Determination of the biaxial strain in the (11-20) plane at which Si6SnC7 (R3m) reaches a specified volume per atom

The following runs, performed with PBE in VASP, seek the biaxial strain in the (11-20) plane that brings the volume per atom of Si6SnC7 (R3m) to 11.116 Å³, with a tolerance of 0.040 Å³. Calculations are available only at the following settings: -2, -1, 0, +1 and +2 %.

The first run, at 0 %, gives 11.285 Å³.

So far the result is too high. It is known that stretching a crystal usually gives it more volume. The search therefore moves to -2 %, which yields 10.927 Å³.

A straight line through the last two runs reaches the target at about -0.9 %. The nearest available setting is -1 %, which gives 11.102 Å³.

The search concludes after three runs: at -1 % the 11.116 Å³ target is met, with 11.102 Å³.